**Tuning the volume per atom of SrZr3O6 (R32) by pressure**

This section finds the pressure at which the volume per atom of SrZr3O6 (R32) comes to 13.0 Å³, within 0.1 Å³, using calculations with PBEsol in Quantum ESPRESSO. Calculations are available only at 0, 5, 10 and 15 GPa.

The search begins at 10 GPa, which gives 12.3 Å³. So far the value is too low. It is known that pressure lowers the volume per atom, and this points to 5 GPa as the next setting. The calculation there gives 12.6 Å³. Drawing a straight line through the last two results puts the target near -1.7 GPa. The run is made at 0 GPa, the nearest available setting, and gives 13.0 Å³. The target is reached within the tolerance, and the search finishes here.

The runs are listed here in the order in which they were made.

| pressure (GPa) | volume per atom (Å³) |
|---|---|
| 10 | 12.3 |
| 5 | 12.6 |
| 0 | 13.0 |